The minimum direct gap of CdHgS2 (Pna2_1) should come to 1.42 eV, within 0.03 eV. I searched for the thickness of a film with (100) faces that does this, using PBEsol in VASP 6.6.1. The calculations can only be done at 3.6, 7.2, 10.8 and 14.3 Å, so those are the values to pick from.

I began with a run at 7.2 Å. It came out at 1.12 eV. That is too low. One run doesn't tell which way to go, so I ran a second one at 3.6 Å. It gave 1.42 eV. This lies within the tolerance of the target. The search took two runs.